We ask at which biaxial strain in the (111) plane the in-plane stress of LaAlO3 (cubic perovskite) reaches 6.1 GPa, within 0.8 GPa, and answer this with calculations using RPBE+D3 in VASP 6.6.1. Only the settings -2, -1, +1 and +2 % enter the calculations, so the answer must come from among them.

At +2 %, the first calculation yields 7.9 GPa. The current result is too high, and more stretching needs more tensile stress. The next run therefore uses -1 % and yields -4.5 GPa. The results at -1 % and +2 % fall on either side of the target. A run at +1 %, in between, gives 4.1 GPa. The neighbouring settings +1 % and +2 % give results on either side of 6.1 GPa, but neither falls within the tolerance. The closer of the two is +2 %, with 7.9 GPa. A straight line between the two results reaches the target at about +1.5 %.